Among 12 crystals that contain tellurium, we calculate the minimum direct gap of one candidate at a time with HSE06@PBE in GPAW, looking for one within 0.07 eV of 2.23 eV. The crystal structures were relaxed beforehand with r2SCAN+D3(BJ), a different method from the one used for these values.

To guide the search, the mean atomic mass of each candidate is listed below:

<table>
<tr><th>candidate</th><th>mean atomic mass (u)</th></tr>
<tr><td>Al2TeSe (P6_3mc)</td><td>65</td></tr>
<tr><td>W4TeSe6S (Cm)</td><td>114</td></tr>
<tr><td>AlGaTe2 (P3m1)</td><td>88</td></tr>
<tr><td>GaInTe2 (P6_3mc)</td><td>110</td></tr>
<tr><td>BiSbTe2Se (Pm)</td><td>133</td></tr>
<tr><td>W2TeSe2S (Cm)</td><td>114</td></tr>
<tr><td>BiTeI (P3m1)</td><td>154</td></tr>
<tr><td>Bi2TeS2 (I4_1md)</td><td>122</td></tr>
<tr><td>TeH2O3 (P1)</td><td>30</td></tr>
<tr><td>As4TeSeS4 (Imm2)</td><td>63</td></tr>
<tr><td>GeSnBi4Te8 (Cm)</td><td>146</td></tr>
<tr><td>TeI (Aea2)</td><td>127</td></tr>
</table>

Earlier results for crystals that contain tellurium offer a useful guide: those with a higher mean atomic mass mostly have a smaller minimum direct gap. First up is GaInTe2, and its minimum direct gap is 0.83 eV. The result is below the target, so we turn to a crystal with a lower mean atomic mass, namely Al2TeSe (65 u), which gives 2.02 eV. A linear estimate from the last two results points to a mean atomic mass near 57 u. Of those still untested, As4TeSeS4 is closest at 63 u, and it comes out at 2.25 eV. This crystal fits the target of 2.23 eV, and the search ends here.